Which of 13 crystals of space group P31m that contain phosphorus reaches a minimum direct gap of 0.42 eV? A deviation of up to 0.10 eV is accepted. The candidates are calculated one after the other, using r2SCAN in the unnamed code.

Known mean atomic masses of the candidates:

| candidate | mean atomic mass (u) |
|---|---|
| B6Sb5P | 58.72 |
| In6SbAs2P3 | 87.79 |
| Al3Ga2InP6 | 43.42 |
| Al6PN5 | 21.91 |
| Ga6PN5 | 43.28 |
| Al6Sb3As2P | 59.00 |
| Al3In3SbAs3P2 | 69.49 |
| B6PN5 | 13.82 |
| GaIn5P6 | 69.14 |
| AlGa2In3P6 | 58.06 |
| Al5InP6 | 36.30 |
| Al3In3Sb2AsP3 | 69.73 |
| In6SbAs3P2 | 91.45 |

The choice of candidates relies on earlier results for crystals of space group P31m that contain phosphorus. There, the minimum direct gap mostly falls as the mean atomic mass rises. Those with a higher mean atomic mass mostly have a smaller minimum direct gap. The first candidate is Al5InP6. Its minimum direct gap comes out as 2.57 eV. Too high. The next pick is Al3In3Sb2AsP3, whose mean atomic mass is higher, at 69.73 u. It gives 0.44 eV. Al3In3Sb2AsP3 gives 0.44 eV. This is close enough to 0.42 eV. In total, two runs were made.